The question for TaNbO5 (Pm) is at which strain along [100] under uniaxial stress its minimum direct gap reaches 2.53 eV, within 0.01 eV. We are answering it with PBEsol calculations in VASP. We can carry out the calculations at -1, 0, +1 and +2 %, and at no other settings.

At 0 %, the starting point, the result is 2.45 eV.
This falls short of the target, and a single run gives no direction, so we added a run at +2 %. The result is 2.65 eV.
The linear estimate from the two most recent runs is about +0.8 %, so we went to the nearest available setting, +1 %. That gives 2.52 eV.
With that inside the tolerance, we can stop. The search used three runs altogether.